For BaSrTi2O6 (Fm-3m), the strain along [110] under uniaxial stress is varied until the uniaxial stress is within 0.200 GPa of 1.269 GPa. All runs use rigid-ion Morse in LAMMPS. No runs are provided outside the set -1, -0.5, +0.5 and +1 %.

Starting value: 2.352 GPa at +1 %.

Value so far: too high. Physically, more stretching needs more tensile stress. The search therefore moves to -0.5 %, with the result -1.231 GPa.

A linear estimate based on the last two runs gives +0.55 %. The closest available setting is +0.5 %. It yields 1.195 GPa.

The result matches 1.269 GPa within the tolerance. The search ends after three runs.